Using PBEsol in VASP, we search for the share of Pb replaced by Ge at which the lattice parameter c of PbO2 (rutile) equals 3.082 Å to within 0.030 Å. In answering this, we are restricted to the settings at which a run can be made, namely 0, 25, 50, 75 and 100 %.

At 100 %, the first calculation gives a value of 2.887 Å. A value that is too low at an end of the range tells us which way to go, since settings exist on one side only. The next step is 75 %, and this run gives 3.022 Å.

Since the last step helped but did not reach the target, we go further, to 50 %, where the calculation gives 3.147 Å. The search ends without a setting that hits the target. The results for the neighbouring settings 50 % and 75 % bracket 3.082 Å, but neither lies within the tolerance. Interpolating linearly between them, the target would be reached at about 63 %, while the closest actual result is that of 75 %, 3.022 Å.